The question is which biaxial strain in the (0001) plane gives CsKBr2 (P-3m1) a density of 3.38 g/cm³, within 0.01 g/cm³. It was answered by calculations with PBEsol in SIESTA 5.4.2. Calculations are available only at the following settings: -0.75, 0, +0.75 and +1.5 %.

The first run, at -0.75 %, gives 3.47 g/cm³.

The value so far is too high. Since stretching a crystal usually lowers its density, the next setting to try is 0 %, which gives 3.44 g/cm³.

A straight-line estimate through the last two runs lands at about +1.50 %. Since +1.5 % is the nearest available setting, that was run next, giving 3.38 g/cm³.

That meets the target within the tolerance, which ends the search after three runs.